The task: find the pressure at which K3Bi (Fm-3m) has a band gap of 2.16 eV, to within 0.02 eV. Each run is a GLLB-SC calculation in GPAW. All structures had first been relaxed with a separate method, r2SCAN. The choice is limited to 0, 0.5, 1 and 1.5 GPa, the only settings at which runs can be made.

We start at 0 GPa and get 1.86 eV. The first result, taken at an end of the range, was too low. That leaves settings on one side only, so we go on with 1 GPa, which yields 2.16 eV. This meets the target within the tolerance, and the search ends.